The question is which biaxial strain in the (001) plane gives Co2NiS4 (spinel) a mean nearest-neighbour distance of 2.1523 Å, allowing 0.0010 Å. It is settled by PBEsol calculations in VASP 6.6.1. Runs exist for -0.75, 0, +0.75 and +1.5 % only.

A first calculation at 0 % returns 2.1595 Å. Given that stretching a crystal usually moves its atoms apart, and that the present result is too high, the search continues with -0.75 %. The value there is 2.1519 Å. After two runs, the setting -0.75 % meets the target of 2.1523 Å with a result of 2.1519 Å.